Which of these 10 point defects in crystals that contain aluminium has a gap between filled and empty levels of 2.340 eV, within 0.090 eV? I calculate the gap between filled and empty levels one candidate at a time, with r2SCAN+D3(BJ) in the unnamed code.

I start from the changes in volume per atom calculated earlier for each candidate.

| candidate | crystal structure | defect | change in volume (%) |
|---|---|---|---|
| LaAlO3 | R-3c | Ga-doped, cell of 40 atoms | 1.056 |
| Al4As3P | Amm2 | Hg-doped, cell of 64 atoms | 0.600 |
| Ti4AlN3 | P6_3/mmc | 16.7% C | 0.843 |
| AlGa7Se5S3 | P3m1 | In-doped, cell of 48 atoms | 0.864 |
| ScAlGa4N6 | Cm | P-doped, cell of 36 atoms | 3.471 |
| AlB2PN2 | Cm | 5% O | -1.847 |
| Al2O3 | R-3c | Ru-doped, cell of 70 atoms | 1.112 |
| Al3CuP2Se2 | P-4m2 | S-doped, cell of 32 atoms | -0.467 |
| AlGa5In2Se8 | P3m1 | Si-doped, cell of 64 atoms | -0.255 |
| ZnAl2O4 | spinel | 25% Se | 3.940 |

Previous results for point defects in crystals that contain aluminium link change in volume per atom and gap between filled and empty levels. Those with a larger change in volume per atom mostly have a larger gap between filled and empty levels, and I choose on that basis. I begin with In-doped AlGa7Se5S3 and get a gap between filled and empty levels of 1.565 eV. Too low a result was obtained, and the next candidate, Ru-doped Al2O3, was picked for its larger change in volume per atom of 1.112 %. Its result is 0.920 eV. The rule of thumb fails for Ru-doped Al2O3: its result moved away from the target. The change in volume per atom alone is not enough. I continue. Since the value is too low, we move to a larger change in volume per atom and calculate P-doped ScAlGa4N6 (3.471 %), which yields 2.297 eV. This crystal meets the target. Done after three runs.